# Crystals that contain silicon: locating a target minimum direct gap

Problem: find one of 12 crystals that contain silicon with a minimum direct gap of 2.903 eV, allowing 0.200 eV. Calculations use PBE in SIESTA 5.4.2, one candidate at a time. All structures had been relaxed with PBEsol before these calculations were made. The candidates and their known mean atomic masses:

```json
[
  {"candidate": "Si5PbN8 (Pm)", "mean atomic mass (u)": 32.83},
  {"candidate": "SnSiO4 (P2)", "mean atomic mass (u)": 35.13},
  {"candidate": "HfSi4PbN8 (Pm)", "mean atomic mass (u)": 43.58},
  {"candidate": "Si5GeN8 (Pm)", "mean atomic mass (u)": 23.22},
  {"candidate": "SiGe (R3m)", "mean atomic mass (u)": 50.36},
  {"candidate": "SiC2N4 (Pm)", "mean atomic mass (u)": 15.45},
  {"candidate": "Os2Si3 (P-4c2)", "mean atomic mass (u)": 92.94},
  {"candidate": "LuYSi2O7 (C2)", "mean atomic mass (u)": 39.28},
  {"candidate": "Y3AlSi6N8O6 (Cm)", "mean atomic mass (u)": 27.93},
  {"candidate": "Mg2SiGeO6 (R3)", "mean atomic mass (u)": 24.53},
  {"candidate": "TiSi3C4 (P-4m2)", "mean atomic mass (u)": 22.52},
  {"candidate": "Si3Pb3N8 (R3)", "mean atomic mass (u)": 58.42}
]
```

In earlier results for crystals that contain silicon, crystals with a higher mean atomic mass mostly have a smaller minimum direct gap. This rule, which applies to crystals that contain silicon, directs the search.

1. The first candidate is SnSiO4. Its minimum direct gap comes out as 2.150 eV.
2. The result falls short of the target. We therefore choose Mg2SiGeO6, whose mean atomic mass is lower (24.53 u), and obtain 4.698 eV.
3. The line through the two most recent results reaches the target near a mean atomic mass of 32.00 u. We take Si5PbN8 (32.83 u) and obtain 1.914 eV.
4. A straight line through the last two results puts the target at a mean atomic mass of about 29.88 u. Of the remaining candidates, Y3AlSi6N8O6 comes nearest (27.93 u). It gives 2.933 eV.

This is the required crystal. The search took four runs.